This search looks among 8 crystals that contain mercury for a minimum direct gap of 1.40 eV within 0.03 eV. Each candidate is calculated in turn with PBEsol+D3(BJ) in GPAW. Before these calculations, all structures were relaxed with PBE+D3(BJ).

Below, each candidate is listed with its known mean atomic mass.

| candidate | structure | mean atomic mass (u) |
|---|---|---|
| CdHg3Cl8 | P-42m | 83.1 |
| CdHgCl4 | P-4m2 | 75.8 |
| Cd2Hg2I5Cl3 | Pmm2 | 113.9 |
| MgHgI4 | P2_1/m | 122.1 |
| MgHgCl4 | P-4m2 | 61.1 |
| CdHgI2Br2 | P-4m2 | 121.1 |
| CdHg3Br8 | P-42m | 112.8 |
| CdHg3I8 | P-42m | 144.1 |

Guiding the choice is a rule from earlier results for crystals that contain mercury: as mean atomic mass rises, minimum direct gap mostly falls.

1. Starting with CdHgCl4, the calculation gives 1.85 eV.
2. Too high. Next is CdHg3Br8, whose mean atomic mass of 112.8 u is higher, with a result of 1.41 eV.

With this result the crystal that was looked for has been found.